## Finding the biaxial strain in its plane that gives GaIn3S4 (single layer) a desired minimum direct gap

We want to find the biaxial strain in its plane at which GaIn3S4 (single layer) has a minimum direct gap of 2.17 eV, to within 0.02 eV, using PBEsol calculations in VASP. Calculations are available only at the following settings: -1, -0.5, 0, +0.5 and +1 %.

The search opens with a run at 0 %, which gives 2.04 eV. This is too low, and from one run alone we cannot tell which way to go. A second run at +1 % gives 1.86 eV. Drawing a straight line through the two most recent results, the target lies at roughly -0.72 %. At the nearest setting, -0.5 %, the result is 2.14 eV. We are closer but not there yet, so the next run goes further, to -1 %. It yields 2.23 eV. Neither -1 % nor -0.5 % gives a result within the tolerance, although the target of 2.17 eV lies between their results. Since they are neighbouring settings, there is nothing left to try. We report -0.5 % as the closest, with 2.14 eV, and note that a straight line between the two results reaches the target near -0.67 %.